# BN (P-6m2): finding the share of B replaced by Al that gives a chosen band gap

Goal: find the share of B replaced by Al at which BN (P-6m2) has a band gap of 4.31 eV (±0.10 eV). All runs used rVV10 in Quantum ESPRESSO. Runs are only available at 0, 16.7, 50, 83.3 and 100 %.

The first run, at 83.3 %, gives 2.10 eV.

That is too low, and one run doesn't tell which way to go, so I tried 16.7 %: 3.76 eV.

Correct direction, too small a step. Next run at 0 %: 4.29 eV.

Close enough to 4.31 eV, so that ends the search after three runs.